Runs with PET-MAD-S 1.6 in UPET determine at which biaxial strain in the (001) plane the mean nearest-neighbour distance of Sc2TiSiO7 (Cm) comes to 1.7707 Å, within 0.0006 Å. Runs are possible only at the following settings: -3.6, -2.4, -1.2 and 0 %.

The first run, at 0 %, gives 1.7750 Å. So far the result is too high, and because stretching a crystal usually moves its atoms apart, the search moves to -2.4 %: 1.7669 Å. A straight line through the last two runs reaches the target at about -1.3 %. The nearest available setting, -1.2 %, gives 1.7709 Å. This meets the target within the tolerance. The search ends after three runs.

The following table collects the runs in the sequence in which they were performed.

| strain (%) | mean nearest-neighbour distance (Å) |
|---|---|
| 0 | 1.7750 |
| -2.4 | 1.7669 |
| -1.2 | 1.7709 |